Here the goal is a volume per atom of 26.98 Å³ for GaIn4Sb2P3 (R3m), within 0.07 Å³, and the setting to vary is biaxial strain in the (11-20) plane. All runs use WC in SIESTA 5.4.2. Keep in mind that calculations could only be done for -4.5, -3, -1.5 and 0 %.

The first run, at 0 %, gives 28.38 Å³. Given that stretching a crystal usually gives it more volume and that the result is too high, −1.5 % is next. That run returned 27.89 Å³.

Based on a straight line through the previous two runs, about −4.3 % should do it. Running at −4.5 %, the nearest option, gives 26.95 Å³. That matches 26.98 Å³ within tolerance, so the search is done.

The full list of runs, kept in the order they were carried out, is below.

| strain (%) | volume per atom (Å³) |
|---|---|
| 0 | 28.38 |
| −1.5 | 27.89 |
| −4.5 | 26.95 |